**Selecting one of the crystals that contain tin by band gap**

This section records a search among 11 crystals that contain tin for one with a band gap of 1.86 eV, within 0.20 eV. Each candidate was calculated in turn with HSE06 in VASP. Before the calculations, the crystal structures had been relaxed with r2SCAN. For all candidates, the mean atomic mass was known beforehand. It is listed here.

| candidate | structure | mean atomic mass (u) |
|---|---|---|
| Ba3NbSn2O9 | P-3m1 | 59 |
| MgSnO3 | R-3 | 38 |
| SiGeSn2O8 | Pmmm | 39 |
| Zn2SnPbSb2As2 | Ama2 | 106 |
| Ba2ZrSnO6 | Fm-3m | 58 |
| HfSnS4 | P-4m2 | 71 |
| Sn2Pb4Te4SeS | Cm | 141 |
| TiSn3O8 | P3m1 | 44 |
| Si4Ge11Sn | Pm | 64 |
| CdCu2SnTeSe3 | Cm | 90 |
| Mg4SiSnO8 | F-43m | 27 |

For crystals that contain tin, earlier results indicate that a higher mean atomic mass mostly goes with a smaller value of band gap, and I chose the candidates with this in mind. I started with CdCu2SnTeSe3, which gives 0.61 eV. The result lies below the target, so the next candidate was HfSnS4, with a lower mean atomic mass of 71 u. Its result is 2.00 eV. This crystal is the one I was looking for.